We seek a crystal with a band gap of 7.5 eV, within 0.3 eV, among 12 crystals that contain oxygen. Each candidate is calculated in turn with PBE0, using VASP 6.6.1.

The table below lists the candidates together with their mean atomic mass, which is already known.

| candidate | mean atomic mass (u) |
|---|---|
| Mg3SnO (Pm-3m) | 41.5 |
| PbO (zinc blende) | 111.6 |
| SrO (rock salt) | 51.8 |
| H4CN2O (P-42_1m) | 7.5 |
| SnO (rock salt) | 67.4 |
| SiO2 (I-42d) | 20.0 |
| SiO2 (P4_2/nmc) | 20.0 |
| BaO (rock salt) | 76.7 |
| MgO (zinc blende) | 20.2 |
| BiClO (P4/nmm) | 86.8 |
| SiO2 (P6_422) | 20.0 |
| Mg2SO (P3m1) | 24.2 |

Among crystals that contain oxygen, a higher mean atomic mass mostly goes with a smaller value of the band gap, according to earlier results. The search uses this relation. The first candidate is BiClO. Its band gap comes out as 4.4 eV. Too low a value calls for a lower mean atomic mass. The candidate SrO, with 51.8 u, is calculated next and gives 5.5 eV. The value falls short of the target, so the search moves to a lower mean atomic mass. The next candidate, Mg2SO, has 24.2 u. It yields 3.3 eV. The result for Mg2SO moved away from the target, against the rule of thumb. The mean atomic mass is therefore not all that counts. The search goes on. Since the result is too low, a candidate with a lower mean atomic mass is chosen. H4CN2O has a mean atomic mass of 7.5 u and gives 7.4 eV. It meets the target of 7.5 eV within the tolerance. The search ends after four runs.